Which of 15 films with (11-20) faces has an ionisation energy of 4.6 eV, within 0.1 eV? I calculate the ionisation energy candidate by candidate with PBE+D3(BJ) in SIESTA. Before these calculations, I had relaxed the crystal structures with PBE.

Known values of the band gap, from earlier calculations, for each candidate:

```
candidate,crystal structure,film,band gap (eV)
AlIn4As3P2(11-20),R3m,4.2 Å,1.9
Ga2In3As3P2(11-20),R3m,8.4 Å,1.2
AlGa2B2P5(11-20),R3m,3.6 Å,1.4
SiSnC2(11-20),P3m1,8.4 Å,0.3
AlGa2As2P(11-20),P3m1,8.0 Å,1.2
AlGaPN(11-20),R3m,7.1 Å,1.0
Al2Ga3As4P(11-20),R3m,4.0 Å,1.9
AlGaCu2O4(11-20),P-3m1,4.4 Å,0.9
Mg2ZnTe2S(11-20),P3m1,4.3 Å,2.7
ZnS(11-20),R3m,5.8 Å,3.0
Cd5Se2S3(11-20),R3m,6.4 Å,1.8
In5As3P2(11-20),R3m,4.3 Å,1.8
Al4C3(11-20),R-3m,6.7 Å,1.4
BeCdTeSe(11-20),P3m1,10.4 Å,1.8
MgAlInO4(11-20),R3m,8.3 Å,1.8
```

Earlier results for films with (11-20) faces show that those with a larger band gap mostly have a higher ionisation energy. I use this to guide the choice of the next candidate.

For the first candidate, Mg2ZnTe2S(11-20), the result is 5.7 eV. Since the result exceeds the target, I choose AlGaCu2O4(11-20), with a smaller band gap of 0.9 eV. It yields 4.8 eV. Linear estimate from the last two results: the target at a band gap near 0.5 eV. The closest remaining candidate is SiSnC2(11-20), with 0.3 eV, and it yields 4.7 eV. This crystal is the one I was looking for, so the search ends here.